Which biaxial strain in the (100) plane puts the volume per atom of MgGeP2 (I-42d) where we want it

The question is at which biaxial strain in the (100) plane the volume per atom of MgGeP2 (I-42d) reaches 21.80 Å³, within 0.05 Å³. I answered it with HSE06 calculations in the unnamed plane-wave code. You can't pick an arbitrary value here. Runs are possible only at -2, -1, 0, +1 and +2 %.

I started at +2 %, which gives 22.46 Å³. At this point the result is too high. The physics helps here: stretching a crystal usually gives it more volume. So +1 % is the sensible next step, and it returns 22.25 Å³. A straight line through the last two runs reaches the target at about -1.1 %. The nearest available setting is -1 %, which gives 21.80 Å³. The result is within the tolerance around the target, which ends the search after three runs.